For AlGa2As3 (P3m1), the task is to tune the biaxial strain in the (0001) plane until the minimum direct gap is 0.67 eV, within 0.04 eV. Each setting is calculated with r2SCAN+rVV10 in VASP. The available settings are -1.5, 0, +1.5 and +3 %, and any answer must come from this list.

A first run at 0 % yields 1.28 eV. This is too high. A single run says nothing about which way the value moves, so we tried +3 % as well and got 0.67 eV. The value is within the tolerance, and we stopped the search at this point, after two runs in total.